This search looks for the biaxial strain in the (0001) plane that gives W4Se3S5 (P3m1) an effective hole mass of 1.20 mₑ, allowing 0.02 mₑ. All runs are done in GPAW with PBE+D3(BJ). For this search, runs are limited to -3, -2, -1 and 0 %.

Run 1 is made at 0 %. Result: 0.94 mₑ.

Because the starting setting lies at the edge of the range and its result is too low, the remaining settings all lie on one side. Of these, −2 % is run next and yields 1.19 mₑ. With this result inside the tolerance of the target, the search is complete.